# Strain along [001] under uniaxial stress required for a given mean nearest-neighbour distance of Zr2HfNbO8 (Pmm2)

The question is which strain along [001] under uniaxial stress brings the mean nearest-neighbour distance of Zr2HfNbO8 (Pmm2) to 2.069 Å, within 0.001 Å. It is answered by PBE calculations carried out with Quantum ESPRESSO. Runs are available at -1.6, -0.8, 0, +0.8 and +1.6 % and at no intermediate or further settings.

The run at 0 % is the first and gives 2.066 Å. The first value is under the target. To find which way to go, -0.8 % is tried next, which gives 2.069 Å. This is sufficiently close to the target of 2.069 Å, so the search ends after two runs.